Which strain along [001] under uniaxial stress gives the band gap we want for Al2In4SbP5 (Pm)

This search looks for the strain along [001] under uniaxial stress at which the band gap of Al2In4SbP5 (Pm) hits 0.39 eV to within 0.01 eV, using PBEsol as implemented in Quantum ESPRESSO. Calculations can be done at -4.5, -3, -1.5 and 0 %, and at no other setting.

A first calculation at 0 % yields 0.26 eV.

The first run sat at one end of the available range and came out too low, so only settings on one side remain. The next run uses -3 % and gives 0.39 eV.

That is within the tolerance, so the search ends here.